Sn (diamond): biaxial strain in the (001) plane required for a given density

Calculations with r2SCAN in VASP are used to find the biaxial strain in the (001) plane at which the density of Sn (diamond) equals 5.33 g/cm³ to within 0.01 g/cm³. No settings other than 0, +1.5, +3 and +4.5 % can be run.

The first run, at 0 %, gives 5.56 g/cm³. The result so far is too high, and stretching a crystal usually lowers its density. On that basis the search continues with +3 %, which returns 5.40 g/cm³. The last two runs, joined by a straight line, point to roughly +4.3 %. Run at +4.5 %: 5.33 g/cm³. This meets the target: at +4.5 % the value is 5.33 g/cm³, after three runs.